At which pressure does the density of MgAl2SnO6 (R32) reach 5.21 g/cm³, within 0.01 g/cm³? This is answered by calculations with r2SCAN in the unnamed code. The possible settings for a run are limited to 0, 4, 8 and 12 GPa, so the answer has to be found among these values.

We begin at 0 GPa, which yields 5.11 g/cm³.

So far the result is too low. It is known that pressure raises the density. The search therefore continues with 4 GPa, and the calculation returns 5.21 g/cm³. This value satisfies the tolerance, so the protocol stops at this point.